Calculations with MACE-MPA-0 in MACE are used to find, among 10 crystals of space group P-3m1, a crystal whose longitudinal speed of sound equals 7.280 km/s to within 0.200 km/s. Only one candidate is calculated at a time.

The volume per atom of each candidate, known from earlier calculations, is listed in the following table.

| candidate | volume per atom (Å³) |
|---|---|
| Ir2RuSi6 | 15.57 |
| In3Te2S | 28.29 |
| Hf3Nb2SiN6 | 11.03 |
| Nb3CN2 | 11.14 |
| Al6NiAg3 | 17.02 |
| LuY | 30.64 |
| CoMoP2 | 12.91 |
| MoTe2O9 | 14.04 |
| Ce2TiO6 | 12.21 |
| Ba2SrZr3O9 | 15.21 |

Earlier results for crystals of space group P-3m1 show that those with a larger volume per atom mostly have a lower longitudinal speed of sound. This was used to guide the choice of candidates.

The search is started with Ba2SrZr3O9, which gives 6.822 km/s.

With the result below the target, CoMoP2 is selected next for its smaller volume per atom of 12.91 Å³. This yields 7.226 km/s.

This crystal is thus the one sought, and no further candidates were calculated. In total, two runs were made.